# Selecting among crystals that contain tungsten by maximum zone-centre phonon frequency without LO shift

Which of 12 crystals that contain tungsten has a maximum zone-centre phonon frequency without LO shift of 485.40 cm⁻¹, within 30.00 cm⁻¹? We answer this by calculating the maximum zone-centre phonon frequency without LO shift of one candidate after another with PET-OMAD-S in UPET. For each candidate, the volume per atom from earlier calculations is given below.

```
candidate  structure  volume per atom (Å³)
HfWO4           Pmmm                 11.79
TaWMo2          P2/m                 15.93
WSiC2         P6_3mc                 11.50
TiWSi2         P-6m2                 14.61
NbW2CN2           C2                 10.34
WSi2GeO8          Pm                  9.02
TaW2Mo2         Fmm2                 15.89
MgWO4           P2/c                 10.96
W2Si3C5        I-4m2                 11.32
NbWSiC           R3m                 13.31
PtIrW2          Pmm2                 14.88
Hf2W5N7         C2/m                 10.48
```

The choice of candidates follows a trend from earlier results for crystals that contain tungsten: a larger volume per atom mostly comes with a lower maximum zone-centre phonon frequency without LO shift. The calculation begins with W2Si3C5 and yields 841.60 cm⁻¹. Being above the target, the result calls for a larger volume per atom. The next candidate, TaWMo2 at 15.93 Å³, gives 237.62 cm⁻¹. Linear estimation from the last two results points to a volume per atom of about 14.04 Å³. We take TiWSi2, whose volume per atom of 14.61 Å³ is the closest available, and obtain 430.76 cm⁻¹. To raise the result, we select NbWSiC, with a smaller volume per atom of 13.31 Å³. Its value is 652.04 cm⁻¹. The search ended without a match. The results so far and the rule that guided the search place the wanted crystal at a volume per atom between 13.31 Å³ and 14.61 Å³, but none of the untried candidates falls in that range. The closest value came from TiWSi2, at 430.76 cm⁻¹.